## Data on HgI (I4/mmm): band gap versus pressure

The aim here is to find the pressure at which the band gap of HgI (I4/mmm) reaches 0.6 eV within 0.1 eV, using rev-vdW-DF2 calculations in Quantum ESPRESSO 7.5. Runs are available at 0, 0.5, 1 and 2 GPa and at no other settings, which means the setting in question can only be one of these.

The search begins at 0 GPa, where the result is 1.1 eV. The first run sat at one end of the available settings, and its value came out too high. That left settings on one side only, so the search moved to 0.5 GPa, which gave 1.0 eV. Drawing a straight line through the two most recent points puts the target at roughly 2.50 GPa, and the run at 2 GPa, the nearest available setting, yields 0.7 eV. This satisfies the tolerance, and the search is complete.